Screening crystals of space group P4/mmm by mean nearest-neighbour distance

We search 12 crystals of space group P4/mmm for a mean nearest-neighbour distance of 2.81 Å, with a tolerance of 0.03 Å, calculating one candidate at a time with PBEsol in VASP. The table below lists the mean atomic mass of each candidate, which is already known.

```
candidate      mean atomic mass (u)
NbAl2Ru3                       75.0
Mo2GeSnO8                      42.6
YVAs2                          72.4
Cu5Ag                          70.9
Sc2V2NiAg                      59.7
TaAl                          104.0
AgPd                          107.1
Li2AlPTe                       39.9
K2WSnO6                        47.7
Ca2ScBiO6                      43.0
BaCaSn4Pb2O12                  62.9
Y8Te3SO8                       62.7
```

To guide the choice, we rely on earlier results for crystals of space group P4/mmm: where the mean atomic mass is higher, the mean nearest-neighbour distance is mostly larger as well.

1. Our first candidate, NbAl2Ru3, gives 2.62 Å.
2. The value lies below the target, and the next choice is therefore TaAl, with a higher mean atomic mass of 104.0 u. Its result is 2.80 Å.

That matches the target of 2.81 Å within the tolerance, and the search is complete after two runs.